Here we want to know what biaxial strain in the (010) plane brings the band gap of AlGaO3 (Cm) to 2.960 eV, within a tolerance of 0.020 eV. Each step is a calculation with LDA using SIESTA. These calculations start from structures that had already been relaxed with PBE. For this question, the allowed settings are -3, -2, -1 and 0 %. A run at any other setting is not possible.

As a first run, we take -2 %. This gives 3.093 eV. Since the result is too high and a single run cannot show the direction, we try 0 % next, which gives 2.837 eV. A straight line through the last two runs reaches the target at about -1.0 %. The nearest available setting is -1 %, which gives 2.970 eV. At -1 % the result of 2.970 eV meets the target, and the search ends after three runs.